Let us find the pressure at which LuCrO3 (Pnma) reaches a lattice parameter a of 5.505 Å, to within 0.003 Å. We try settings one at a time, calculating each with UPET at the PET-OMat-S+D3(BJ) level. Keep in mind that results can be obtained for 0, 3, 6 and 9 GPa only, so those are the settings we can check.

Run one is at 0 GPa and yields 5.523 Å. The current value is too high, and pressure usually shortens the lattice parameters. Both together point to 6 GPa as the next setting. Running it gives 5.487 Å. Using a linear estimate through the last two points gives about 3.0 GPa. The nearest setting is 3 GPa, and there the value is 5.505 Å. The result falls within the tolerance, so the search is finished after three runs.